Among 12 gallium-doped crystals, I look for one with a maximum gap near the Fermi level of 0.87 eV, within 0.10 eV, calculating one candidate at a time with PBEsol in the unnamed code. The table below lists the distance to the site's neighbours of each candidate from earlier calculations.

```
candidate  crystal structure                      defect  mean distance to neighbours (Å)
MgSiO3                  Cmcm  Ga-doped, cell of 30 atoms                           1.9585
CaZnO2                 P-4m2  Ga-doped, cell of 32 atoms                           1.9058
Mg3Zn2O5                R-3m  Ga-doped, cell of 40 atoms                           2.0673
BaGeB2O6                 R-3  Ga-doped, cell of 70 atoms                           1.9740
BaIn2O4               P2_1/m  Ga-doped, cell of 28 atoms                           2.0778
Cd4HgTe5                 I-4  Ga-doped, cell of 30 atoms                           2.7086
CaZnC2O6                 R-3  Ga-doped, cell of 40 atoms                           1.8158
BiFeO3                   R3c  Ga-doped, cell of 40 atoms                           2.0064
AlAgTe2                I-42d  Ga-doped, cell of 32 atoms                           2.6368
CaSnO3                   R-3  Ga-doped, cell of 40 atoms                           2.0324
SiO2                   I-42d  Ga-doped, cell of 48 atoms                           1.8166
Zn4SeS3                P-43m  Ga-doped, cell of 32 atoms                           2.4672
```

For gallium-doped crystals, earlier results show the maximum gap near the Fermi level mostly falling as the distance to the site's neighbours rises. I use this to pick the next candidate.

1. First comes Ga-doped Mg3Zn2O5. Its maximum gap near the Fermi level is 2.12 eV.
2. Too high, so I move to a larger distance to the site's neighbours. Ga-doped Zn4SeS3 has 2.4672 Å and comes out at 1.37 eV.
3. Since the result lies above the target, I pick Ga-doped AlAgTe2, whose distance to the site's neighbours is larger at 2.6368 Å. It gives 0.94 eV.

It falls within the tolerance, so this crystal is the one, found after three runs.